## Setting the band gap of TiWO5 (I4mm) by pressure

For TiWO5 (I4mm), which pressure gives a band gap of 1.022 eV within 0.020 eV? Calculations with PBEsol in GPAW 26.7.0 answer this. The crystal structures were relaxed beforehand with PBE. Runs are possible at 0, 5, 10 and 20 GPa only.

Run 1 at 5 GPa gives 0.745 eV. The result falls short. A second setting is needed to see the slope. At 0 GPa we get 0.666 eV. The last two points, joined by a straight line, hit the target near 22.5 GPa. Next run: 20 GPa. Result: 1.010 eV. The target was 1.022 eV. This result is within the tolerance, so the search stops.